# Screening crystals of three elements by mean nearest-neighbour distance

The aim is to find, among 17 crystals of three elements, a crystal whose mean nearest-neighbour distance is 2.5638 Å within 0.0300 Å. We use mBEEF in VASP and calculate one candidate at a time.

The mean atomic mass is already known for every candidate and is listed below.

```
candidate,structure,mean atomic mass (u)
GdGaO3,cubic perovskite,54.99
Zr2NbSi2,P4/mbm,66.30
TiRhAs,half-Heusler,75.23
Mg3FeO4,Pm-3m,24.09
Li4SnO4,Cmcm,23.39
SiGeO4,I-4,27.45
InAgSe2,R-3m,95.16
In2Au2Pd,P-3m1,146.00
SrSnO3,cubic perovskite,50.87
HgPbSe2,P-4m2,141.43
Al10WMo,P321,45.80
SnSeS,P4/mbm,76.58
HfNb5B4,P4/m,68.63
TaAl2W5,P-4m2,144.26
MgFe3O4,Pm-3m,31.98
Si6GeC5,P31m,25.10
GeSeS,P4/mbm,61.22
```

The choice is guided by a trend seen in earlier results for crystals of three elements: a higher mean atomic mass mostly means a larger mean nearest-neighbour distance.

The first candidate is InAgSe2, and its mean nearest-neighbour distance comes out as 2.8117 Å. Too high, so we pick a lower mean atomic mass. For Zr2NbSi2, with 66.30 u, we get 2.5759 Å. This crystal is the one we were looking for.